# Locating the biaxial strain in the (0001) plane at which Ga3InO6 (R3) reaches the wanted band gap

At which biaxial strain in the (0001) plane does the band gap of Ga3InO6 (R3) come to 1.79 eV, within 0.03 eV? We answer this with PBE runs in GPAW. Before these calculations, another method, PBEsol, relaxes the crystal structures. We can run the calculations only at -1.2, 0, +1.2 and +2.4 %.

First run at 0 %: 2.18 eV. Above target, direction unknown. Second run at -1.2 %: 2.33 eV. Drawing a straight line through the last two points puts the target near +3.1 %. At +2.4 %, the nearest option, we obtain 1.80 eV. That is within the tolerance. The search takes three runs in total.